Dependence of the strain normal to the plane of Y3InC (Pm-3m) on biaxial strain in the (110) plane

For Y3InC (Pm-3m), the biaxial strain in the (110) plane that gives a strain normal to the plane of 1.144 % within 0.100 % is determined with r2SCAN, using VASP 6.6.1. Runs are restricted to -2.4, -1.2, +1.2 and +2.4 %.

The search is started at +2.4 %, where -0.964 % is obtained. The value obtained so far is too low. Since a crystal that is stretched in a plane usually gets thinner across it, +1.2 % was run next, and -0.484 % was obtained. A straight-line estimate through the last two points gives about -2.9 %. The nearest available setting is -2.4 %, and it yields 1.079 %. This lies within the tolerance of the target, and the search is stopped here.